## The thickness of a film with (11-20) faces that gives SrAl2 (P6/mmm) a chosen work function

At which thickness of a film with (11-20) faces does the work function of SrAl2 (P6/mmm) reach 3.70 eV? A deviation of 0.01 eV is allowed. The runs use PBEsol in Quantum ESPRESSO. The settings at which a calculation may be performed are restricted to 6.9, 9.3, 11.6 and 13.9 Å.

The first result is 3.56 eV. It comes from the run at 6.9 Å. An end setting was tried first, and the value was too low. The remaining settings all lie on one side of it. Next comes 9.3 Å, which gives 3.70 eV. The value is close enough to the target. No further runs are needed.